**Screening films that contain iridium for a target net spin moment per atom**

The search covers 12 films that contain iridium for a net spin moment per atom of 0.20 μB ± 0.05 μB. Each candidate is calculated separately with PBEsol in VASP 6.6.1.

Earlier calculations give the density of states near the Fermi level for each candidate:

```
candidate        crystal structure                     film  DOS within 0.2 eV of the Fermi level (states/eV per atom)
Co4PdIr(110)                     –   7 Å, Ir at the surface                                                       1.30
Ir2Ru3O10(001)                   –   8 Å, Ir at the surface                                                       0.86
Co4Pd2Ir(100)                    –  10 Å, Ir at the surface                                                       1.12
Co2PtIr(001)                     –   9 Å, Ir at the surface                                                       1.42
CoIrRu(0001)                     –  13 Å, Co at the surface                                                       1.28
Co5Ir(010)                    Cmmm                   21.0 Å                                                       1.48
AlCoCuIr(110)                    –   8 Å, Co at the surface                                                       1.02
AlCo2Ir(010)                  Immm                    6.1 Å                                                       1.05
Co3Pd2Ir(100)                    –   8 Å, Ir at the surface                                                       1.26
CoNi2Cu2Ir(100)                  –  12 Å, Ir at the surface                                                       1.03
AlCoNiIr(110)                    –   8 Å, Ni at the surface                                                       1.25
CoAgIr(100)                   Imm2                    5.4 Å                                                       1.20
```

In earlier results for films that contain iridium, the density of states near the Fermi level and the net spin moment per atom mostly rise together. A candidate with a higher density of states near the Fermi level is therefore expected to have a larger net spin moment per atom.

1. Candidate one, Co5Ir(010), yields 1.37 μB.
2. To bring the value down, AlCoCuIr(110) (density of states near the Fermi level 1.02 states/eV per atom, so lower) is tried: 0.49 μB.
3. Estimating linearly, the target corresponds to a density of states near the Fermi level of about 0.87 states/eV per atom. Ir2Ru3O10(001), at 0.86 states/eV per atom, is run next and gives 0.03 μB.

Search closed without a match after three runs. The results so far and the search rule indicate that the wanted crystal should have a density of states near the Fermi level between 0.86 states/eV per atom and 1.02 states/eV per atom. None of the untried candidates falls in that interval. Closest result: Ir2Ru3O10(001), at 0.03 μB.